Calculations with PBEsol in VASP 6.6.1 are used to find, among 8 crystals of space group R3m, one whose maximum zone-centre phonon frequency without LO shift is 314.0 cm⁻¹ within 6.0 cm⁻¹. Candidates are taken one at a time.

The table below gives the bulk modulus of each candidate, taken from earlier calculations.

```
candidate   bulk modulus (GPa)
AlB4As2P3               127.89
Ga5Sb2As2P               62.27
CaLi4MgSi2               27.40
Al3In2As5                64.78
AlTlAsP                  62.84
MgZnS2                   67.09
MgHg3Se2S2               53.88
Al3GaInP5                81.55
```

In earlier results for crystals of space group R3m, a higher maximum zone-centre phonon frequency without LO shift was mostly found where the bulk modulus was higher. This relation, limited to crystals of space group R3m, is used to select candidates.

The search starts with Al3GaInP5, which gives 459.3 cm⁻¹.

The result is above the target, which points to a crystal with a lower bulk modulus. MgHg3Se2S2, whose bulk modulus is 53.88 GPa, gives 299.4 cm⁻¹.

Joining the last two results by a straight line gives a bulk modulus of about 56.41 GPa for the target. Ga5Sb2As2P, with 62.27 GPa, is the closest of those remaining and gives 342.3 cm⁻¹.

The search ends here without a result. By the rule applied and the data gathered, the bulk modulus of the wanted crystal ought to lie between 53.88 GPa and 62.27 GPa. No remaining candidate has a value in this window. The closest approach was 299.4 cm⁻¹, for MgHg3Se2S2.